## Tuning the transverse strain of CaLu2ZrCu4 (R-3m) by strain along [0001] under uniaxial stress

Target: a transverse strain of −0.20 % for CaLu2ZrCu4 (R-3m), within 0.04 %. Setting varied: strain along [0001] under uniaxial stress. Method: PBE in GPAW 26.7.0. Keep in mind that the calculations are available at -1.5, -0.75, +0.75 and +1.5 % and at no other settings.

A first calculation at +1.5 % returns −0.36 %. The current value is too low, and a crystal that is stretched in one direction usually shrinks across it. This points to −0.75 % as the next setting. The run gives 0.19 %.

A linear estimate from the last two runs puts the target near +0.85 %. We run at +0.75 %, the closest available setting, and get −0.18 %. That result is close enough to the target, and the search ends.